Which pressure gives Ir (fcc) a volume per atom of 13.93 Å³, within 0.02 Å³? We find out by calculation with PBEsol in Quantum ESPRESSO 7.5. Runs are available only at 0, 4, 8 and 12 GPa.

At 12 GPa, the first run yields 13.66 Å³. So far the value is too low. We know that pressure lowers the volume per atom. The search therefore moves to 8 GPa. The result is 13.78 Å³.

A straight line through the last two runs reaches the target at about 3.0 GPa. The nearest available setting is 4 GPa. It gives 13.92 Å³. This meets the target within the tolerance. The search took three runs.

The runs above are summarized in the table below. They appear in the order in which they were made.

| pressure (GPa) | volume per atom (Å³) |
|---|---|
| 12 | 13.66 |
| 8 | 13.78 |
| 4 | 13.92 |